Calculations with r2SCAN in VASP search 9 crystals that contain copper for a formation energy of −0.51 eV/atom, within 0.02 eV/atom, one candidate at a time. Earlier calculations give the mean nearest-neighbour distance of each candidate, as the table below lists.

```
candidate	mean nearest-neighbour distance (Å)
Cu6Pt (R-3m)	2.53
CdCu2GeS4 (Aem2)	2.30
NaCu4Se2S2 (P3m1)	2.36
Al5CuIr (Cm)	2.57
Al3NiCuPt (P4mm)	2.55
InCuSn2 (P-6m2)	2.76
ZnCu2GeSe2S2 (Pmn2_1)	2.30
CdCu2SiTe4 (I-42m)	2.60
InCu (Imma)	2.61
```

The choice follows a trend from earlier results for crystals that contain copper: those with a larger mean nearest-neighbour distance mostly have a higher formation energy.

We begin with CdCu2SiTe4 and obtain −0.24 eV/atom. That is too high, so the next candidate has a smaller mean nearest-neighbour distance: NaCu4Se2S2, at 2.36 Å. It gives −0.43 eV/atom. To bring the result down, the next candidate is CdCu2GeS4, whose mean nearest-neighbour distance of 2.30 Å is smaller. It gives −0.50 eV/atom. This crystal fits the target of −0.51 eV/atom, and the search concludes after three runs in total.